Calculations with PET-MAD-S 1.6+D3(BJ) in UPET determine the strain along [0001] under uniaxial stress at which the transverse strain of AlIn2P3 (P3m1) comes to -0.21 %, within 0.04 %. The available settings are limited to -1.6, -0.8, +0.8 and +1.6 %.

Starting at +1.6 % gives a value of -0.36 %.

So far the value was too low. The next setting, +0.8 %, lies on the side indicated by the fact that a crystal that is stretched in one direction usually shrinks across it. Its result was -0.19 %.

This lies within the tolerance of the target, so the search ends.